## The biaxial strain in the (0001) plane required for a chosen volume per atom in AlN (wurtzite)

The volume per atom of AlN (wurtzite) depends on the biaxial strain in the (0001) plane. We seek the setting that gives 10.91 Å³, within 0.03 Å³, using calculations with PBE in VASP 6.6.1. Calculations are available only at the following settings: -2, -1, 0, +1 and +2 %.

A first calculation at 0 % gives a value of 10.63 Å³. As the value found so far is too low and stretching a crystal usually gives it more volume, the search continues with +2 %. The result at this setting is 10.93 Å³. The result therefore meets the target within the tolerance. In total, two runs were needed. If the value is taken to vary linearly between the runs, the target of 10.91 Å³ itself corresponds to about +1.87 %.